Here the goal is a band gap of 3.66 eV, to within 0.10 eV, and the candidates are 11 films that contain yttrium. Using r2SCAN in the unnamed plane-wave code, we calculate them one at a time.

The mean nearest-neighbour distance of every candidate is known from previous calculations. Here they are:

```
candidate,crystal structure,film,mean nearest-neighbour distance (Å)
YScInN3(11-20),P3m1,5.0 Å,2.142
Y2AlSi2(100),Immm,12.2 Å,2.667
YSc3In3Bi2N9(010),–,"7 Å, Bi at the surface",2.271
GdYGe2(010),Amm2,4.3 Å,2.732
Y2Hf2O7(010),C2/m,4.7 Å,1.998
Y10S2O13(100),–,"11 Å, S at the surface",2.239
LaYO3(10-10),R32,3.5 Å,2.173
YNi2Ge2(100),I4/mmm,8.1 Å,2.427
YNi2Si2(100),I4/mmm,5.9 Å,2.373
YSc2InN4(100),I-4m2,9.3 Å,2.222
KNaY2F8(11-20),–,"8 Å, Na at the surface",2.225
```

The choice is guided by a pattern seen earlier in films that contain yttrium. Those whose mean nearest-neighbour distance is larger mostly have a smaller band gap.

1. The first candidate is GdYGe2(010), with a band gap of 0.00 eV.
2. The value lies below the target. A crystal with a smaller mean nearest-neighbour distance should help, so YNi2Ge2(100) (2.427 Å) is next, giving 0.00 eV.
3. That falls short of the target, which points to a smaller mean nearest-neighbour distance. The choice is YScInN3(11-20), with a mean nearest-neighbour distance of 2.142 Å, and it comes out at 0.68 eV.
4. The result is below the target, so we turn to a crystal with a smaller mean nearest-neighbour distance, namely Y2Hf2O7(010) (1.998 Å), which gives 3.72 eV.

That settles it: this crystal is the one we were after.